Adjusting the biaxial strain in the (010) plane to set the band gap of Ge2SeS (Pmn2_1)

We sought the biaxial strain in the (010) plane at which Ge2SeS (Pmn2_1) had a band gap of 0.89 eV, within 0.03 eV, and answered the question with LDA in GPAW. Before these calculations, the structures had been relaxed with a different method, rev-vdW-DF2. Calculations could be performed at -1.6, -0.8, 0, +0.8 and +1.6 %, and at these settings alone.

The search began at 0 %, where the value came out at 0.73 eV.

As the result lay below the target and the direction was not yet known, a second run was made at -1.6 %. This gave 0.37 eV.

A straight line through the last two runs reached the target at about +0.71 %. The nearest available setting was +0.8 %, which gave 0.91 eV.

The result was therefore close enough to the target of 0.89 eV, and no further runs were made.